At what biaxial strain in the (001) plane does the strain normal to the plane of ReMo3Se4S4 (Pm) reach 0.65 %, to within 0.10 %? Calculations with r2SCAN+D3(BJ) in VASP 6.6.1 answer the question. Only certain settings are open to the calculations here, namely -2.4, -1.2, +1.2 and +2.4 %.

At -2.4 %, the starting point, the result is 1.31 %. At this point the value is too high. It is well established that a crystal that is stretched in a plane usually gets thinner across it, so -1.2 % is the sensible next step. It gives 0.66 %. That is within the tolerance, so the search stops here.